We look for the strain along the line at right angles to a shortest lattice vector under uniaxial stress at which MoTe2 (single layer) has an electron affinity of 3.90 eV. A difference of 0.01 eV is allowed. The runs use LDA in CP2K. Only a fixed set of settings can be used. These are -1.6, -0.8, 0, +0.8 and +1.6 %.

We start at 0 %. The result is 3.94 eV.
The value is too high. We do not yet know the direction, so a second run is made at +0.8 %. The result is 3.98 eV.
Fit a straight line to the last two points. It predicts the target at about -0.80 %. So we try -0.8 %, which gives 3.90 eV.
This meets the target. The search is over after three runs.